This workflow looks for the strain along [001] under uniaxial stress that brings the mean nearest-neighbour distance of Al3AsP2 (Imm2) to 2.389 Å, with a tolerance of 0.001 Å. The calculations use AM05 in ABINIT. Only the settings -1, 0, +1 and +2 % can be computed.

At 0 %, the first calculation gives 2.386 Å. The next setting follows from the fact that stretching a crystal usually moves its atoms apart. Since the value so far is too low, the run is made at +2 %, and the result is 2.392 Å.

A linear estimate from the last two results places the target near +1.0 %. The next run is therefore at +1 %, the closest setting available, and it gives 2.389 Å. This meets the target: at +1 %, the result is 2.389 Å. In total, three runs were needed.